Among 10 crystals that contain strontium, we seek one with a maximum zone-centre phonon frequency without LO shift of 208 cm⁻¹ within 20 cm⁻¹. The calculations use vdW-DF-cx as implemented in SIESTA, one candidate at a time. Previous calculations provide the volume per atom for all candidates. The table below collects them.

```
candidate	structure	volume per atom (Å³)
SrMgGe	half-Heusler	28.7
SrHfO3	cubic perovskite	14.0
Sr2PH	P3m1	28.9
SrLi2	cubic Laves	31.9
SrNbO3	cubic perovskite	13.1
SrCaF4	P4/nmm	14.9
BaSrF4	P4/nmm	17.9
RbSr3AsSe2	P4/mmm	35.9
SrTiO3	cubic perovskite	11.9
SrBi2O6	P-31m	16.6
```

Earlier results for crystals that contain strontium show that a larger volume per atom mostly goes with a lower maximum zone-centre phonon frequency without LO shift. This trend guides the choice of candidates.

SrCaF4 is calculated first. The result is 409 cm⁻¹. This exceeds the target. The next candidate has a larger volume per atom. We choose SrMgGe, with 28.7 Å³, which yields 209 cm⁻¹. This crystal is therefore the one sought, and the search ends.